Finding a crystal with a given change in volume per atom among barium-doped crystals

Among 9 barium-doped crystals, we look for one with a change in volume per atom of −2.337 %, within 0.200 %. The change in volume per atom is calculated for one candidate at a time with PBEsol in GPAW 26.7.0.

For each of the candidates, the distance to the site's neighbours is known from previous calculations:

| candidate | crystal structure | defect | mean distance to neighbours (Å) |
|---|---|---|---|
| Rb2ZnNiCl6 | P-3m1 | Ba-doped, cell of 30 atoms | 3.411 |
| SrAl4 | I4/mmm | Ba-doped, cell of 25 atoms | 3.495 |
| La2CuSi3 | P-6m2 | Ba-doped, cell of 24 atoms | 3.268 |
| KLiTe | P4/nmm | Ba-doped, cell of 24 atoms | 3.519 |
| KCu4Se3 | P4/mmm | Ba-doped, cell of 32 atoms | 3.352 |
| NaF | rock salt | Ba-doped, cell of 32 atoms | 2.525 |
| SrSi2 | P4_132 | Ba-doped, cell of 48 atoms | 3.303 |
| Sr | fcc | Ba-doped, cell of 27 atoms | 4.217 |
| CsRbPtI6 | F-43m | Ba-doped, cell of 36 atoms | 3.817 |

In earlier results for barium-doped crystals, the distance to the site's neighbours and the change in volume per atom have mostly moved in opposite directions, so that a larger distance to the site's neighbours meant a smaller change in volume per atom. The search follows this trend. The first candidate is Ba-doped SrSi2, whose change in volume per atom comes out at 0.552 %. To bring the value down toward the target, we take Ba-doped KLiTe, with a larger distance to the site's neighbours of 3.519 Å. Its result is 0.691 %. The rule of thumb does not hold for Ba-doped KLiTe, whose result moved away from the target. Other things besides the distance to the site's neighbours matter, so the search continues. To bring the value down toward the target, we take Ba-doped CsRbPtI6, with a larger distance to the site's neighbours of 3.817 Å. Its result is −2.415 %. This result is within the tolerance, and so this crystal is the answer to the search.